**Tuning the effective hole mass of Si4GeSnO12 (C2) by biaxial strain in the (001) plane**

At what biaxial strain in the (001) plane does Si4GeSnO12 (C2) have an effective hole mass of 3.005 mₑ, within 0.006 mₑ? revPBE+D3 runs in SIESTA are used to find out. Geometries were taken from PBE relaxations done before these calculations. At -2, -1, 0 and +1 % a run is possible, and at no other setting.

The first run, at 0 %, gives 3.140 mₑ. The value exceeds the target. To find the direction, a second run is made at -2 %. Result: 2.992 mₑ. The target lies between the results at -2 % and 0 %. So -1 %, between them, comes next. It gives 3.008 mₑ. Close enough to 3.005 mₑ. The search stops after three runs.

Every run mentioned so far is collected in the following table, first to last.

```
strain (%)	hole mass (mₑ)
0	3.140
-2	2.992
-1	3.008
```